### Finding a crystal with a required band gap among crystals of 5 elements

This section shows how to search a set of 13 crystals of 5 elements for a band gap of 1.3 eV, within 0.1 eV. The band gap of each candidate is calculated in turn with PBEsol in SIESTA.

We start from earlier calculations, which provide the formation energy of each candidate. The following table summarizes them.

```
candidate             formation energy (eV/atom)
CaZrSnPbO6 (F-43m)                         -2.40
ZnHgSiSe2S2 (P-4)                          -0.48
KCaHfNbO6 (F-43m)                          -3.09
Mn6ZnAgCN (P4/mmm)                         -0.14
Zn3Cd6HgTe8Se2 (C2)                        -0.28
LaYTaNbO8 (P2)                             -3.36
NaSrLiGeS4 (I-4)                           -1.36
CaCdAg4I2N2 (I4/mmm)                       -0.14
Al2Ga2SbAs2P (P2)                          -0.31
ZnAu2SnSe3S (Cm)                           -0.12
Al2Ga3Sb3AsP (Cm)                          -0.22
Li4H8I3ClO4 (Pm)                           -1.36
HfWSi4Sn2O16 (P-4m2)                       -2.38
```

Among crystals of 5 elements, a higher formation energy has mostly gone together with a smaller band gap in earlier results. This helps us decide which candidate to try next. For the first run we choose Li4H8I3ClO4, and obtain 3.6 eV. Because this is too high, the next run is for ZnAu2SnSe3S, a crystal with a higher formation energy (-0.12 eV/atom). It yields 0.0 eV. A linear estimate from the last two results suggests a formation energy of roughly -0.57 eV/atom. Among those left, ZnHgSiSe2S2 is the nearest, at -0.48 eV/atom. Its result is 1.3 eV. This is the crystal we were looking for, and the search ends here after three runs.